Finding the biaxial strain in the (0001) plane that gives HfTe2 (CdI2 type) a wanted volume per atom

The aim is to find the biaxial strain in the (0001) plane at which HfTe2 (CdI2 type) has a volume per atom of 28.464 Å³, to within 0.080 Å³. Runs are made with PBE+D3(BJ) in GPAW. The calculations are limited to 0, +1.2, +2.4 and +3.6 %, and no other settings are possible.

Starting at +3.6 %, the value comes out as 29.999 Å³. Current value: too high. Because stretching a crystal usually gives it more volume, the search moves toward +1.2 %. Result: 28.957 Å³. From the last two results, a straight line meets the target at roughly +0.1 %. The run at 0 %, the closest available, gives 28.426 Å³. That is close enough to the target 28.464 Å³, and the search ends after three runs.